We look for the pressure at which HfMoN2 (P-6m2) has a mean nearest-neighbour distance of 2.1838 Å, within 0.0020 Å, and run rev-vdW-DF2 calculations in CP2K to find it. A run is possible at 0, 5, 10 and 15 GPa, and at no setting in between or beyond.

The first run, at 5 GPa, gives 2.2002 Å. The current value is too high, and pressure usually brings the atoms closer together. The search therefore continues with 15 GPa, where it finds 2.1799 Å. The target lies between the results at 5 GPa and 15 GPa, so the next run goes to 10 GPa, between them. It gives 2.1897 Å. No setting meets the target. The results at 10 GPa and 15 GPa, two neighbouring settings, bracket 2.1838 Å, but neither lies within the tolerance. The closest is 15 GPa, with 2.1799 Å, and a straight line between the two results reaches the target at about 13.0 GPa.